### Matching a desired minimum direct gap within a set of crystals of space group P3m1

Among 12 crystals of space group P3m1, one with a minimum direct gap of 2.95 eV (tolerance 0.09 eV) is sought. Candidates are calculated one after the other with PBE in GPAW.

To guide the choice, the table below gives the known mean atomic mass of every candidate.

| candidate | mean atomic mass (u) |
|---|---|
| Ti3CO8 | 23.63 |
| GaInBP3 | 48.05 |
| NaBiTe2 | 121.79 |
| Al2GaAs2P | 50.75 |
| Cd3SeS2 | 80.05 |
| SiGeSn4O8 | 50.25 |
| Zn2GeO3 | 41.90 |
| TiZnBi2 | 132.80 |
| Mg4SiGeO8 | 23.28 |
| Al3InP4 | 39.96 |
| YScAl2O6 | 28.38 |
| Y2Al5BN8 | 27.22 |

Since earlier results for crystals of space group P3m1 show that a higher mean atomic mass mostly goes with a smaller minimum direct gap, the mean atomic mass serves as a guide in this search.

The search begins with Al2GaAs2P. Its calculated minimum direct gap is 1.22 eV. The result lies below the target. We therefore move to a lower mean atomic mass and calculate Mg4SiGeO8 (23.28 u), which yields 3.76 eV. From a linear estimate through the last two results, the target lies near a mean atomic mass of 32.04 u. The closest remaining candidate is YScAl2O6, at 28.38 u, which gives 3.01 eV. This crystal therefore meets the requirement, which completes the search.